Which of 11 films with (001) faces has an ionisation energy of 4.46 eV, within 0.10 eV? The ionisation energy is calculated with PBEsol in VASP, one candidate at a time.

The table below lists the mean nearest-neighbour distance for each candidate, taken from earlier calculations.

```
candidate      crystal structure    film  mean nearest-neighbour distance (Å)
HfSO(001)                  P2_13   8.5 Å                                2.135
MgS(001)               rock salt   7.8 Å                                2.542
NaPF6(001)                 Fm-3m  11.7 Å                                1.703
Ta2O5(001)                  C2/c  13.4 Å                                1.880
NaCl(001)              rock salt  11.2 Å                                2.779
TiO2(001)               I4_1/amd   7.2 Å                                1.927
RbBr(001)              rock salt  17.0 Å                                3.405
Pb3SeS2(001)                Immm  12.7 Å                                2.787
Cd2P3I(001)                 C2/c   3.7 Å                                2.428
LiF(001)               rock salt  22.0 Å                                1.996
Al2Si2O7(001)               C2/c   8.8 Å                                1.643
```

The choice is guided by earlier results for films with (001) faces: in these, a larger mean nearest-neighbour distance mostly accompanies a lower ionisation energy.

First, Cd2P3I(001) is calculated, giving 4.91 eV.

The value lies above the target. The next candidate has a larger mean nearest-neighbour distance: MgS(001), at 2.542 Å, which gives 5.58 eV.

The result for MgS(001) does not follow the rule of thumb and lies further from the target. Factors other than the mean nearest-neighbour distance must matter, so the search is continued. As the value is above the target, Pb3SeS2(001) is tried next, having a larger mean nearest-neighbour distance (2.787 Å). It yields 4.52 eV.

This matches the target of 4.46 eV within the tolerance, so the search is complete.